## Looking through crystals of space group Amm2 that contain ruthenium for a given density

We're looking among 10 crystals of space group Amm2 that contain ruthenium for one with a density of 16.8 g/cm³, give or take 0.2 g/cm³. Each candidate is calculated with SevenNet-0 in SevenNet 0.13.0, one after the other. What we already know for every candidate is the mean atomic mass, listed here.

| candidate | mean atomic mass (u) |
|---|---|
| Hf2VRu3Si3 | 88.38 |
| Nb3Ru2C2N3 | 54.69 |
| Zr2VRu3Si3 | 68.98 |
| Hf3Co2RuB3 | 87.43 |
| Ba2TiRuO6 | 51.96 |
| KScRu2O6 | 38.22 |
| BaCaRu2O6 | 47.55 |
| Ta2VRu3Si3 | 88.92 |
| CoIr3Ru2 | 139.62 |
| BaSrRu2O6 | 52.31 |

For crystals of space group Amm2 that contain ruthenium, the mean atomic mass and the density have mostly risen together in earlier results: a higher mean atomic mass, a higher density. That tells us where to look next.

1. The first candidate is Ta2VRu3Si3, which gives 10.1 g/cm³.
2. Since that's too low, we look for a higher mean atomic mass. For CoIr3Ru2 the mean atomic mass is 139.62 u, and the result is 16.7 g/cm³.

This is close enough to the target of 16.8 g/cm³, so the search can stop with this crystal.